Among crystals that contain tin, a crystal with the right mean nearest-neighbour distance

One of 12 crystals that contain tin is wanted with a mean nearest-neighbour distance of 1.6153 Å, within 0.0400 Å. Candidates are calculated one at a time with PET-OMat-S, using UPET 0.3.1. For every candidate, the mean atomic mass is known in advance and given in the following table.

```
candidate           mean atomic mass (u)
SnPb3 (Fm-3m)                     185.08
InCo3SnS2 (R-3m)                   67.78
SnGeSiC (P-4m2)                    57.86
Hf3SnO8 (I-42m)                    65.18
Al2SnPbO6 (P4/mmm)                 47.59
AlFe6SnC2 (Fm-3m)                  50.48
Si4GeSn (Pmma)                     50.61
LiSnBO4 (I-4)                      28.64
Si4GeSn3 (P2)                      67.64
Ge6SnSe7 (I4/mmm)                  79.09
TaSn2 (I4/mcm)                    139.46
ZnAu2SnTe4 (I-42m)                136.05
```

Earlier results for crystals that contain tin offer a useful guide: among them, a higher mean atomic mass mostly goes with a larger mean nearest-neighbour distance. That pattern shapes the choice of which candidate to try.

For Si4GeSn3, the first crystal tried, the result is 2.5052 Å.

Being too high, the result points towards a lower mean atomic mass, so LiSnBO4 is tried next. Its mean atomic mass is 28.64 u, and it yields 1.6312 Å.

The result sits close enough to the target to settle the matter, and the search ends with this crystal after two runs.